At what share of Fe replaced by Al does the lattice parameter c of FeNi (P4mm) reach 14.415 Å, to within 0.020 Å? We answer this with PBE calculations in VASP. Calculations are available only at 0, 6.25, 12.5 and 25 %, so the answer has to be one of these settings.

At 12.5 %, the starting point, the result is 14.273 Å. Too low so far. Since one run alone does not show which way to go, a second one follows at 0 %, yielding 14.416 Å. Since this is within the tolerance of the target value, the search is complete after two runs. For the record, interpolating between the runs gives about 0.09 % as the setting for exactly 14.415 Å.